Using r2SCAN in VASP 6.6.1, we will search for the pressure at which the lattice thermal conductivity at 300 K of Al2GaN3 (P4/nmm) comes to 44 W/(m K), allowing a deviation of 1 W/(m K). Keep in mind that runs can only be done at the following settings: 0, 5, 10 and 20 GPa.

Starting at 5 GPa, the result is 27 W/(m K). This value is below the target, and one point alone does not show the direction to move. A second run at 10 GPa gives 32 W/(m K). From the last two runs, a linear estimate puts the target at roughly 22.0 GPa. We take 20 GPa, the nearest available setting, and obtain 44 W/(m K). Here the result matches the target of 44 W/(m K) within the tolerance, and the search ends.